SiGeSn2Se8 (single layer): search over biaxial strain in its plane for a target mean nearest-neighbour distance

Task: find the biaxial strain in its plane at which the mean nearest-neighbour distance of SiGeSn2Se8 (single layer) reached 2.5308 Å, within 0.0020 Å. Calculations were run with LDA in CP2K 2026.2. The runs were limited to 0, +1.2, +2.4 and +4.8 %. No other settings were possible.

First run at 0 %: 2.5207 Å. So far the result was too low. It is known that stretching a crystal usually moves its atoms apart. On that basis +2.4 % was chosen next. It gave 2.5431 Å. A linear estimate placed the target at about +1.1 %. The run was made at +1.2 % instead, as the nearest possible setting, and gave 2.5318 Å. That met the target within the tolerance. The search was closed after three runs.